Thickness of a film with (001) faces as a control parameter for the work function of HfN (rock salt)

The question is at which thickness of a film with (001) faces the work function of HfN (rock salt) reaches 2.264 eV, within 0.007 eV. We answer it with PBE calculations in VASP. Keep in mind that calculations are possible at 4.5, 9.1, 13.6 and 18.2 Å and at no other settings.

Run 1 is made at 4.5 Å. Result: 2.773 eV. The first run used a setting at one end of the available range, and its result came out too high. Only settings on one side are left to try, so the next run uses 9.1 Å. It gives 2.303 eV. The last step went the right way but not far enough. We go further, to 18.2 Å, and obtain 2.266 eV. That is close enough to the target, and no further run is needed.